We want to find, among 9 crystals that contain copper, a crystal with a bulk modulus of 115 GPa, allowing 3 GPa either way. The bulk modulus is calculated for one candidate after another with PBE in VASP 6.6.1.

From earlier calculations, we already know the formation energy of each candidate. They are listed here.

<table>
<tr><th>candidate</th><th>formation energy (eV/atom)</th></tr>
<tr><td>Cu2O (Pn-3m)</td><td>-0.42</td></tr>
<tr><td>Al2Cu (antifluorite)</td><td>-0.18</td></tr>
<tr><td>Co2Cu (CdI2 type)</td><td>0.07</td></tr>
<tr><td>ZrCdCu2 (Heusler)</td><td>-0.16</td></tr>
<tr><td>AlCuSeS (R3m)</td><td>-0.66</td></tr>
<tr><td>CuO (rock salt)</td><td>-0.43</td></tr>
<tr><td>CuIr (WC type)</td><td>0.13</td></tr>
<tr><td>FeCu3 (Cu3Au type)</td><td>0.22</td></tr>
<tr><td>Sc3CuRu2 (P-3m1)</td><td>-0.49</td></tr>
</table>

When we look at earlier results for crystals that contain copper, a higher formation energy tends to go with a higher bulk modulus. That gives us a sensible way to choose.

1. Our first calculation is for AlCuSeS, with a result of 40 GPa.
2. To bring the value up toward the target, we try ZrCdCu2, with a higher formation energy of -0.16 eV/atom. The result is 114 GPa.

This crystal matches the target closely enough, and the search is complete.